Which of these 8 crystals of space group R-3m that contain germanium has a density of states near the Fermi level of 0.17 states/eV per atom, give or take 0.02 states/eV per atom? One candidate at a time, PBE calculations in GPAW 26.7.0 answer that. Based on earlier calculations, the candidates have the following mean nearest-neighbour distance:

```
candidate,mean nearest-neighbour distance (Å)
NiRuGe4,2.50
TiNbGe2,2.60
TaNbGe2,2.63
TiTaGe2,2.60
CaGe2,2.75
TiVGe2,2.54
CaLi4CdGe2,2.74
Mn3Ni3Ge2,2.46
```

Earlier results for crystals of space group R-3m that contain germanium show that those with a larger mean nearest-neighbour distance mostly have a lower density of states near the Fermi level, which helps guide the choice.

First up is NiRuGe4, which gives 0.52 states/eV per atom. To bring the value down, TaNbGe2 is next, as its mean nearest-neighbour distance is larger (2.63 Å). The result is 0.68 states/eV per atom. Against expectation, TaNbGe2 lands further from the target, which shows that mean nearest-neighbour distance isn't the only factor. Since the result is above the target, I picked CaGe2, with a larger mean nearest-neighbour distance of 2.75 Å, and got 0.17 states/eV per atom. With that, the search is over, since this crystal meets the target within tolerance.